This section describes a search among 12 crystals of space group P3m1 for an elastic constant C13 of 150.00 GPa (tolerance 6.00 GPa). Candidates were calculated sequentially with MACE-MPA-0 in MACE.

For reference, the values of volume per atom obtained in earlier calculations are summarised below for all candidates.

\begin{tabular}{lr}
\hline
candidate & volume per atom (Å³) \\
\hline
Zn3SnO4 & 13.82 \\
CaZn2SbAs & 23.88 \\
ScAlO3 & 11.67 \\
Si7PbC8 & 11.55 \\
Zn2HgO3 & 14.18 \\
ZrTaCN & 11.73 \\
Zr3Ta3Al2C4 & 14.42 \\
CdCu5O6 & 12.36 \\
CrCoTeSe & 18.26 \\
ZrNb2VN4 & 10.68 \\
Al6Sb2As3P & 19.61 \\
TaWMo2C4 & 10.60 \\
\hline
\end{tabular}

Among crystals of space group P3m1, a larger volume per atom has in earlier results mostly gone with a lower elastic constant C13. The selection of candidates was guided accordingly. For Zr3Ta3Al2C4, taken first, the result is 120.01 GPa. The result is under the target, so we moved to CdCu5O6, a crystal with a smaller volume per atom (12.36 Å³). Its value is 93.64 GPa. Contrary to the expected trend, CdCu5O6 moves the result away from the target, so the volume per atom cannot be the sole guide. Since the result is too low, a candidate with a smaller volume per atom was selected, namely TaWMo2C4 (10.60 Å³), which gives 266.38 GPa. A straight line through the last two results puts the target at a volume per atom of about 11.79 Å³. Of the remaining candidates, ZrTaCN comes closest (11.73 Å³), and it gives 147.50 GPa. Its value matches the target of 150.00 GPa within the tolerance, so this is the crystal being looked for.